Which of 11 crystals of space group Cm has a minimum direct gap of 1.873 eV, within 0.100 eV? We calculate the minimum direct gap for one candidate at a time with mBJ in VASP. The crystal structures were relaxed with PBE before these calculations.

Known mean atomic mass of each candidate:

```
candidate   mean atomic mass (u)
Al4SbAsP2                  45.82
TiSiN2O                    23.99
GaIn3N4                    58.78
MgGeO3                     28.99
SiGeN2O                    28.95
In2SiGeO7                  40.21
Cd2HgO3                    78.90
MgZn3Cd3O7                 47.83
Ga6PN5                     43.28
AlGaInP3                   50.74
MgZn4CdO6                  41.19
```

For crystals of space group Cm, earlier results link the two properties. Those with a higher mean atomic mass mostly have a smaller minimum direct gap. The next candidate is chosen on this basis.

The search begins with TiSiN2O, which gives 2.971 eV.

Above the target, so we move to a higher mean atomic mass. In2SiGeO7 has 40.21 u and gives 4.398 eV.

The result for In2SiGeO7 does not follow the rule of thumb. So mean atomic mass does not explain everything. The search continues. Since the value exceeded the target, the next candidate was GaIn3N4, with a higher mean atomic mass of 58.78 u. Its result was 0.982 eV.

A linear estimate from the last two results gives a mean atomic mass of about 53.94 u. The closest remaining candidate is AlGaInP3, at 50.74 u. The result is 1.911 eV.

This is the crystal the search looked for.